V3Ni2 (I4/mmm): finding the strain along [001] under uniaxial stress that gives the wanted mean nearest-neighbour distance

Which strain along [001] under uniaxial stress brings the mean nearest-neighbour distance of V3Ni2 (I4/mmm) to 2.5361 Å, give or take 0.0010 Å? The calculations below, done with PET-OMat-S in UPET, settle it. The available runs are at -1, 0, +1 and +2 %, and computing at any other setting was not possible.

Starting at 0 %, the result is 2.5281 Å. Since the value is too low and a single point gives no direction, I tried -1 % next, which gives 2.5365 Å. Close enough: the result is within tolerance, and two runs were needed in total. Exactly 2.5361 Å would fall at about -0.95 %, interpolated between the runs.